# The pressure needed for a given volume per atom of MnNiAsBr (P3m1)

This section finds the pressure at which the volume per atom of MnNiAsBr (P3m1) comes to 15.19 Å³, within 0.10 Å³, using calculations with PBEsol in VASP. Calculations are available only at 0, 4, 8, 12 and 16 GPa.

The search begins at 0 GPa, which gives 16.96 Å³.

So far the value is too high. It is known that pressure lowers the volume per atom, and this points to 4 GPa as the next setting. The calculation there gives 15.96 Å³.

By a linear estimate from the last two runs, the target lies at about 7.1 GPa. The closest setting that can be used is 8 GPa, and it gives 15.24 Å³.

That is close enough to the target of 15.19 Å³, and the search stops here.